Target: a mean nearest-neighbour distance of 2.5473 Å for OsMo3 (Pm-3n), with a tolerance of 0.0020 Å. We vary the biaxial strain in the (001) plane and calculate each case with PET-OMat-S in UPET. The settings we can actually compute are -2.4, -1.2, 0, +1.2 and +2.4 %, and no others.

The first calculation is at 0 %, and it gives 2.5669 Å. The current value is too high, and stretching a crystal usually moves its atoms apart. So the next run uses -2.4 %. The result is 2.5278 Å. Fit a straight line to the last two results and the target lands at roughly -1.2 %. At -1.2 %, the nearest setting, we get 2.5474 Å. That is within the tolerance, so the search stops here.